Finding the biaxial strain in the (001) plane at which ZrNbCrN3 (I4mm) reaches the wanted maximum atomic spin moment

I wanted to find the biaxial strain in the (001) plane at which ZrNbCrN3 (I4mm) has a maximum atomic spin moment of 2.515 μB (tolerance 0.007 μB), so I ran VASP 6.6.1 with PBE at several settings. The settings available to me are -1, -0.5, 0, +0.5 and +1 %, and nothing in between.

The first calculation was at -0.5 %. It came out at 2.482 μB. This was too low. To see which way the value moves, I ran +0.5 % as well and got 2.551 μB. A linear estimate from the two latest runs gives about -0.02 %. The nearest available setting is 0 %, and there the result was 2.516 μB. That falls within the tolerance, so I did not need further runs. It took three runs in all.